The aim is to find the strain along [1-100] under uniaxial stress at which the density of BiSb3Te5Se (R3m) reaches 6.62 g/cm³ within 0.01 g/cm³. Each run uses PET-MAD-S 1.6+D3(BJ) in UPET 0.3.1. Only the settings -3, -1.5, 0, +1.5 and +3 % are available for calculation.

The first run, at 0 %, gives 6.65 g/cm³.

The search has so far given a value that is too high. We used the fact that stretching a crystal usually lowers its density to choose the next setting. That setting is +1.5 %. The result is 6.62 g/cm³.

This result matches the target of 6.62 g/cm³ within the tolerance. The search ends here, after two runs.